Finding the biaxial strain in the (0001) plane at which Be3Cd3Se5S (P3m1) reaches a target density

For Be3Cd3Se5S (P3m1), the aim is to find the biaxial strain in the (0001) plane at which the density comes to 5.141 g/cm³, within 0.020 g/cm³, using PET-MAD-S 1.6+D3(BJ) calculations in UPET 0.3.1. Only the settings -4.5, -3, -1.5 and 0 % were available for the runs.

The first run, at 0 %, gives 5.030 g/cm³.

It is known that stretching a crystal usually lowers its density. With the present value too low, the next run therefore uses −3 %, which yields 5.260 g/cm³.

According to a linear estimate from the last two runs, the target lies near −1.4 %. The closest available setting, −1.5 %, gives 5.142 g/cm³.

The tolerance is satisfied at this point, which concludes the search.